### Finding the biaxial strain in the (10-10) plane that gives Ti3Co3SiGe2 (P-6) a chosen strain normal to the plane

The task is to find the biaxial strain in the (10-10) plane at which Ti3Co3SiGe2 (P-6) has a strain normal to the plane of -0.8 %, to within 0.2 %. The calculations use MACE-MPA-0 in MACE 0.3.16. Only the following settings are available for runs: -1.5, -0.75, +0.75 and +1.5 %.

A first calculation at -1.5 % yields 1.7 %. Because a crystal that is stretched in a plane usually gets thinner across it, a result that is too high points toward +0.75 %. Running at +0.75 %, we obtain -0.8 %. This meets the target: at +0.75 % the value is -0.8 %, after two runs.